Using PBEsol in Quantum ESPRESSO, I searched for the biaxial strain in the (0001) plane that brings the elastic constant C12 of SiC (wurtzite) to 59 GPa, within 4 GPa. The settings are limited to -1.5, 0, +1.5 and +3 %, so any run has to use one of them.

The search began at -1.5 %, with a result of 137 GPa. My first run used a setting at one end of the available range, and its value was already too high. That left only the settings on one side, so I ran 0 % next, which gave 110 GPa.

The last two runs put the target at about +2.8 % on a straight line. At +3 %, the nearest available setting, I got 60 GPa. Since this lies within the tolerance, no further runs were needed. The search took three runs in total.